### Screening crystals of space group R3m that contain selenium for a target formation energy

Of 9 crystals of space group R3m that contain selenium, which reaches a formation energy of −0.145 eV/atom (tolerance 0.020 eV/atom)? Each candidate is calculated in turn with PBEsol in Quantum ESPRESSO. Each candidate's mean atomic mass is already available:

```
candidate	mean atomic mass (u)
ZnCd3Se2S2	78.1
ZnCd3SeS3	72.2
Zn6CdTe4Se3	89.4
Be2SeSO2	26.8
CdCuSe2	83.5
SnBiSbSe4	109.3
NbCu3Te3Se	93.2
Zn2Cd2SeS3	66.3
ScTlSeS	90.1
```

For crystals of space group R3m that contain selenium, mean atomic mass and formation energy have mostly risen together in earlier results: a higher mean atomic mass, a higher formation energy. Candidates are picked accordingly.

Starting with Zn6CdTe4Se3, the formation energy comes out as −0.461 eV/atom.

Being below the target, this result points to a crystal with a higher mean atomic mass. SnBiSbSe4, whose mean atomic mass is 109.3 u, gives −0.149 eV/atom.

The target was −0.145 eV/atom, and this crystal meets it. Search stopped after two runs.